Which of 8 crystals of space group Cm has a mean nearest-neighbour distance of 2.64 Å, to within 0.01 Å? Candidates are calculated one after another with r2SCAN+rVV10 in VASP.

The mean atomic mass of each candidate is already known and is listed below.

```
candidate     mean atomic mass (u)
Sn8TeSe7                       102
VMo3Te4Se4                      97
NbMo2S6                         53
WMoSe2S2                        84
Ge2Sb4Te5Se3                   108
Sc2Ge2Te4Se                     92
Nb4Te7Se                       112
Si3Ge3SnC                       54
```

Earlier results for crystals of space group Cm show that those with a higher mean atomic mass mostly have a larger mean nearest-neighbour distance. This trend guides the choice of the next candidate. Calculated first, Si3Ge3SnC gives a mean nearest-neighbour distance of 2.18 Å. This lies below the target. With its higher mean atomic mass of 97 u, VMo3Te4Se4 is calculated next and gives 2.58 Å. The straight line defined by the last two results meets the target at a mean atomic mass of approximately 103 u. The next calculation is therefore for Sn8TeSe7, whose mean atomic mass of 102 u is the closest available, and it gives 2.77 Å. After three runs, the search is closed without a result. The rule used to select candidates, taken together with the values already computed, places the required mean atomic mass between 97 u and 102 u. No untried candidate lies in this range. Of the crystals examined, VMo3Te4Se4 came nearest, with 2.58 Å.